A target density among crystals that contain niobium

Among 8 crystals that contain niobium, we look for one with a density of 5.23 g/cm³ within 0.10 g/cm³. HISS+SOC calculations in the unnamed code handle one candidate after the other. The mean atomic mass is available in advance for every candidate and appears in the table below.

```
candidate,structure,mean atomic mass (u)
NbGaN2,P3m1,48
Nb6CN2,P-31m,66
NbAs,I4_1md,84
LiNbSe3,R3c,67
TaNbN,P4/nmm,96
MgNb2O6,C2/m,34
NbAlN2,P3m1,37
Li2TaNbSe6,R3,76
```

For crystals that contain niobium, earlier results link a higher mean atomic mass to a higher density in most cases, and the choice of the next candidate follows this trend.

MgNb2O6 comes first and gives a density of 4.63 g/cm³. The result falls short of the target. We pick NbAlN2, with a higher mean atomic mass of 37 u, and obtain 5.23 g/cm³. This crystal reaches the target of 5.23 g/cm³ within the tolerance, and the search stops.